The goal here is to find, among 12 crystals of three elements, one with a Young's modulus of 140.04 GPa, within 20.00 GPa. Candidates were calculated one after another with MACE-MPA-0 in MACE 0.3.16. Earlier calculations give the following values of volume per atom for the candidates.

| candidate | volume per atom (Å³) |
|---|---|
| MnCo2Ni5 (Cmmm) | 11.178 |
| W3MoSi8 (C2/m) | 13.520 |
| Hf3NbC4 (Pm-3m) | 12.272 |
| CsPd2O3 (R-3m) | 19.426 |
| Al2BN3 (P3m1) | 9.093 |
| LaGd3S6 (P3m1) | 24.942 |
| BaSrSn (Imm2) | 43.138 |
| SnPTe3 (P2_1/c) | 32.734 |
| CaSO3 (Pnma) | 14.286 |
| TiTaGe (P-62m) | 16.104 |
| Mg4CdTe5 (R3m) | 34.786 |
| Zr3Hf2N5 (I4/mmm) | 12.009 |

The choice is guided by earlier results for crystals of three elements. In these, crystals with a larger volume per atom mostly have a lower Young's modulus. Starting with LaGd3S6, the calculated Young's modulus is 48.41 GPa. The result lies below the target. We therefore moved to a smaller volume per atom and tried CsPd2O3 (19.426 Å³), which gives 50.21 GPa. The value falls short, which points to a crystal with a smaller volume per atom. Next is W3MoSi8 (13.520 Å³), giving 479.56 GPa. A straight line through the last two results puts the target at a volume per atom of about 18.190 Å³. Of the crystals left, TiTaGe comes nearest (16.104 Å³), and it gives 250.17 GPa. After four runs, the search stops without a match. Going by the results so far and the rule that guided the search, the crystal we want should have a volume per atom between 16.104 Å³ and 19.426 Å³, but none of the candidates not yet computed falls in that range. The closest result came from CsPd2O3, at 50.21 GPa.